Using PBEsol in VASP 6.6.1, I vary the biaxial strain in the (100) plane until the density of Mg2Cu2SiGeO8 (Imm2) is 4.83 g/cm³ to within 0.01 g/cm³. For this, I am restricted to runs at 0, +1.2, +2.4 and +3.6 %.

At 0 % the result is 4.90 g/cm³.

So far the result is too high. I know that stretching a crystal usually lowers its density, so the next setting to try was +1.2 %. It gave 4.83 g/cm³.

Good enough: the result is within tolerance, and I made two runs in total.